The task is to find, among 9 crystals of two elements, a crystal with a maximum zone-centre phonon frequency without LO shift of 304.2 cm⁻¹, give or take 20.0 cm⁻¹. Calculations with PW91, carried out in SIESTA 5.4.2, are made for one candidate after another. The mean atomic mass is already known for every candidate, and the table below lists it.

```
candidate	structure	mean atomic mass (u)
ZnSe	wurtzite	72.2
SiC	wurtzite	20.0
SnO2	rutile	50.2
FeCo3	Cu3Au type	58.2
AgMo	Pmma	101.9
InP	zinc blende	72.9
Li2Sc	I4/mmm	19.6
InN	zinc blende	64.4
BN	wurtzite	12.4
```

Since earlier results for crystals of two elements show that a higher mean atomic mass mostly goes with a lower maximum zone-centre phonon frequency without LO shift, the mean atomic mass of each candidate serves as a guide in choosing which one to try.

1. We start with Li2Sc, for which the calculation gives 384.8 cm⁻¹.
2. Being above the target, the result points toward a higher mean atomic mass, so we calculate SiC (20.0 u) and find 826.5 cm⁻¹.
3. SiC brings the value further from the target, contrary to the guide. The mean atomic mass is therefore not all that counts, and the search continues. Because the last value is too high, the next candidate should have a higher mean atomic mass. InP, at 72.9 u, is chosen and yields 291.0 cm⁻¹.

This crystal is therefore the one the search was looking for.